Looking through crystals of space group P-3m1 for a given elastic constant C44

I used PET-OMat-S in UPET to find which of 12 crystals of space group P-3m1 reaches an elastic constant C44 of 50 GPa. The tolerance was 7 GPa, and each run covered one candidate.

The formation energy of every candidate is already known from earlier calculations. I have listed them below.

```
candidate     formation energy (eV/atom)
ZrTaC2                            -0.791
Hf2TiC3                           -0.924
Cd3Ag2Au3Pd4                      -0.229
Ti4Cr2CN                          -0.516
Pd3Ir                              0.064
ZrTa2N3                           -1.223
NiIr                               0.087
NbMo5N6                           -0.559
YTi2Si2                           -0.401
ZrTaAlC                           -0.612
Rb4PdPtC4                         -0.084
Mn3Ga2InNi6                       -0.232
```

Earlier results for crystals of space group P-3m1 show that those with a higher formation energy mostly have a lower elastic constant C44. I used that to choose among the candidates.

I started with Mn3Ga2InNi6, which gives 32 GPa.

The value is too low. Next came YTi2Si2, with a lower formation energy of -0.401 eV/atom. That gives 48 GPa.

That settles it, after two runs in total.